r2SCAN calculations with VASP locate the pressure giving Si2GeN4 (R3m) a lattice parameter c of 13.6117 Å (tolerance 0.0100 Å). Calculations are available only at 0, 4, 8 and 16 GPa.

The first run, at 0 GPa, gives 13.7236 Å. The result so far is too high. Given that pressure usually shortens the lattice parameters, 4 GPa is run next and yields 13.6642 Å. A linear estimate from the last two runs points to about 7.5 GPa. We run the nearest setting, 8 GPa, and obtain 13.6081 Å. This is within tolerance, and the search ends.